**Searching crystals that contain phosphorus for a target effective hole mass**

Which of 9 crystals that contain phosphorus has an effective hole mass of 0.27 mₑ, within 0.01 mₑ? We calculated the effective hole mass for one candidate at a time with PBE+D3(BJ) in GPAW. The geometries used here come from an earlier relaxation with PBEsol. Earlier calculations give the minimum direct gap of each candidate:

<table>
<tr><th>candidate</th><th>structure</th><th>minimum direct gap (eV)</th></tr>
<tr><td>Al5AsP4</td><td>Imm2</td><td>1.4</td></tr>
<tr><td>AlGa2As2P</td><td>C2</td><td>1.3</td></tr>
<tr><td>Ga4In2AsP5</td><td>Cm</td><td>0.6</td></tr>
<tr><td>Ga2InP3</td><td>I-4m2</td><td>1.3</td></tr>
<tr><td>Al3As2P</td><td>P3m1</td><td>2.2</td></tr>
<tr><td>AlGaInP3</td><td>P3m1</td><td>1.2</td></tr>
<tr><td>Al2In2SbP3</td><td>Cmm2</td><td>0.4</td></tr>
<tr><td>AlGaInP3</td><td>Imm2</td><td>1.5</td></tr>
<tr><td>Al2InAsP2</td><td>I-4m2</td><td>1.8</td></tr>
</table>

Going by earlier results for crystals that contain phosphorus, candidates with a larger minimum direct gap should mostly have a larger effective hole mass, so the choice is made on that basis. For Ga2InP3, the first candidate, the effective hole mass is 0.19 mₑ. That is too low, so next is a crystal with a larger minimum direct gap: Al2InAsP2, at 1.8 eV. It gives 0.25 mₑ. The last two results, taken on a straight line, point to a minimum direct gap near 2.0 eV. Next is Al3As2P, closest at 2.2 eV. It gives 0.27 mₑ. This meets the target of 0.27 mₑ, so it is the crystal in question.